### Finding the strain along [001] under uniaxial stress that gives Mg3Zn2O5 (C2/m) a chosen transverse strain

The aim is to set the strain along [001] under uniaxial stress so that Mg3Zn2O5 (C2/m) reaches a transverse strain of -0.366 %, to within 0.070 %. Calculations with PBEsol in VASP are used for this. We can only run the calculations at -3, -1.5, +1.5 and +3 %.

At -1.5 %, the starting point, the value is 0.347 %.

The result so far is too high. Physics gives a guide here: a crystal that is stretched in one direction usually shrinks across it. Following it, we choose +1.5 % and obtain -0.319 %.

This meets the target of -0.366 %. We stop here.